### Setting the mean nearest-neighbour distance of Si3Ge3N8 (Cc) by varying the biaxial strain in the (001) plane

Calculations with PBE in Quantum ESPRESSO are used to find the biaxial strain in the (001) plane at which Si3Ge3N8 (Cc) has a mean nearest-neighbour distance of 1.7794 Å, to within 0.0010 Å. No settings other than -1.2, 0, +1.2 and +2.4 % were considered in the runs.

The search is started at −1.2 %, which gives 1.7642 Å. It is known that stretching a crystal usually moves its atoms apart. As the current value is too low, 0 % is run next and gives 1.7720 Å.

The target is estimated at about +1.1 % by a straight line through the last two points. A run at +1.2 %, the nearest available setting, gives 1.7797 Å. With this, the tolerance is satisfied. In total, three runs were made.